**Finding the biaxial strain in the (001) plane that gives GaInAs2 (P-4m2) a set strain normal to the plane**

At which biaxial strain in the (001) plane does GaInAs2 (P-4m2) reach a strain normal to the plane of 1.469 %, within 0.200 %? PBE+D3(BJ) calculations in CP2K answer this. The calculations can be run at -1.5, -0.75, +0.75 and +1.5 % and at no other setting.

The run at +0.75 % comes out at −0.767 %.

Value too low. Since a crystal that is stretched in a plane usually gets thinner across it, next: −1.5 %, giving 1.498 %.

This is within the tolerance of the target, so the search ends.